Which of 14 crystals that contain manganese has a formation energy of -1.212 eV/atom, to within 0.100 eV/atom? The formation energy is calculated with PBEsol in VASP 6.6.1, one candidate at a time. From earlier calculations, the candidates have the following values of mean nearest-neighbour distance.

| candidate | mean nearest-neighbour distance (Å) |
|---|---|
| MnFe6Pd (P4/mmm) | 2.45 |
| Mn2CdCo (F-43m) | 2.60 |
| Mn3InN (Pm-3m) | 2.07 |
| MnCuO2 (C2/m) | 1.85 |
| NbMnB4 (Pmmm) | 1.92 |
| MnNiSb (half-Heusler) | 2.52 |
| Ti2MnAl2FeNi2 (P-4m2) | 2.51 |
| BaSr2Mn3O9 (P-3m1) | 2.06 |
| MnNi2Pd (R3m) | 2.48 |
| LuMn2Si2 (I4/mmm) | 2.45 |
| MnCoAs2P2 (P2) | 2.27 |
| Nb2MnO6 (P4_2/mnm) | 1.99 |
| MnGaPt (half-Heusler) | 2.55 |
| MnCo2Ni2Pt3 (P4mm) | 2.53 |

For crystals that contain manganese, earlier results link a larger mean nearest-neighbour distance with a higher formation energy in most cases. That trend steers the choice of candidate.

Starting with MnNi2Pd, the result is 0.118 eV/atom. Above the target, so the search moves to a smaller mean nearest-neighbour distance. Mn3InN, with 2.07 Å, gives -0.253 eV/atom. Too high. The next candidate should have a smaller mean nearest-neighbour distance, so MnCuO2 (1.85 Å) is tried. It gives -1.221 eV/atom. Having found the crystal that meets the target, the search stops after three runs.